## Screening point defects in crystals that contain niobium by defect formation energy

Using r2SCAN in VASP 6.6.1, I calculated the defect formation energy for one candidate at a time, to find which of 11 point defects in crystals that contain niobium reaches 1.46 eV within 0.20 eV. Earlier calculations provide the maximum shift of a host atom for all of the candidates, which I list here.

```
candidate  crystal structure                                               defect  max. shift of a host atom (Å)
Nb3MoCN2                I4mm           Nb vacancy (5-fold site), cell of 34 atoms                          0.109
NbH2                fluorite                         Nb vacancy, cell of 47 atoms                          0.012
Li7NbO6                   R3           Li vacancy (site 2 of 3), cell of 27 atoms                          0.435
YNbNi2Sn2                R3m                    Sn interstitial, cell of 25 atoms                          2.371
NbO                    Pm-3m                     H interstitial, cell of 25 atoms                          0.004
TaNb3N4                P-6m2           Nb vacancy (site 2 of 2), cell of 31 atoms                          0.067
Nb2PtRu               P4/mmm                  Ru-on-Nb antisite, cell of 32 atoms                          0.209
TiNb7N8                 Pmm2            N vacancy (site 1 of 4), cell of 31 atoms                          0.039
Ta2NbC3                P-3m1  C vacancy (next to 3 Nb and 3 Ta), cell of 23 atoms                          0.042
TaNbCN                  P3m1                    N-on-C antisite, cell of 36 atoms                          0.016
Ta3NbO10                  P1           O vacancy (site 1 of 10), cell of 27 atoms                          0.221
```

The search was guided by a trend seen in earlier results for point defects in crystals that contain niobium, namely that a larger maximum shift of a host atom mostly comes with a higher defect formation energy.

The first candidate was the O vacancy in Ta3NbO10, for which the defect formation energy came out as 6.58 eV. To bring the value down, the next crystal needed a smaller maximum shift of a host atom. I took the Nb vacancy in NbH2, with 0.012 Å, and the result was 1.42 eV. This is the crystal sought. The search took two runs in total.